The biaxial strain in the (001) plane is sought at which the phonon-limited electron mobility at 300 K of CaS (rock salt) comes to 86.74 cm²/(V s), to within 1.00 cm²/(V s). Runs use PBEsol with Quantum ESPRESSO. The mobility also draws on other calculations: HSE06 bands from VASP, and GGA electron–phonon couplings from Quantum ESPRESSO. Calculations are available only at -1.5, -0.75, 0, +0.75 and +1.5 %.

First run: 0 %, giving 78.99 cm²/(V s). The value lies below the target, and a probe at +1.5 % follows to find the direction. It returns 70.09 cm²/(V s).

Drawing a straight line through the last two runs puts the target near −1.31 %. The closest available setting is −1.5 %, which gives 92.42 cm²/(V s). A linear estimate through the last two points gives about −0.74 %, so the next run is at −0.75 %. It yields 86.88 cm²/(V s). This is within the tolerance of the target, and the search ends after four runs.